Search over strain along [1-100] under uniaxial stress for a chosen uniaxial stress of SrAgAs (P6_3/mmc)

At which strain along [1-100] under uniaxial stress does the uniaxial stress of SrAgAs (P6_3/mmc) reach -2.21 GPa, within 0.30 GPa? I answer this with LDA calculations in VASP 6.6.1. Runs are possible at -2.4, -1.2, +1.2 and +2.4 %, and at no settings outside this list.

The first run, at -2.4 %, gives -2.98 GPa. The value so far is too low. Since more stretching needs more tensile stress, I moved to +1.2 %, which gave 1.36 GPa.

A straight line through the last two runs reaches the target at about -1.8 %. The nearest available setting is -1.2 %, which gives -1.43 GPa. Neither -2.4 % nor -1.2 % is close enough, although the target of -2.21 GPa lies between their results and no setting sits between them. The better of the two is -2.4 % at -2.98 GPa. Drawing a straight line between the two results, I estimate about -1.8 %.